Which biaxial strain in the (0001) plane gives Li3P (P6_3/mmc) the strain normal to the plane we want

For Li3P (P6_3/mmc), I look for the biaxial strain in the (0001) plane at which the strain normal to the plane comes to 0.17 %, within 0.01 %, using PBEsol in VASP 6.6.1. Keep in mind that the setup allows -2, -1, +1 and +2 % and nothing else.

I start at -1 % and get 0.08 %. At this point the result is too low, and a crystal that is stretched in a plane usually gets thinner across it. That points to -2 %, and the run there gives 0.17 %. This meets the target 0.17 % within the tolerance, so no further runs are needed.